HfTiCrN3 (P3m1): tuning the volume per atom through the biaxial strain in the (0001) plane

Calculations with PBE in VASP 6.6.1 are used to find a biaxial strain in the (0001) plane for HfTiCrN3 (P3m1). At that setting, the volume per atom should equal 10.165 Å³ within 0.020 Å³. Calculations are available only at the following settings: -2, -1, 0, +1 and +2 %.

The first run, at 0 %, gives 10.044 Å³. The current value is too low. We recall that stretching a crystal usually gives it more volume. This points to +1 % as the next setting, and the calculation gives 10.153 Å³. This lies within the tolerance of the target, so the search ends.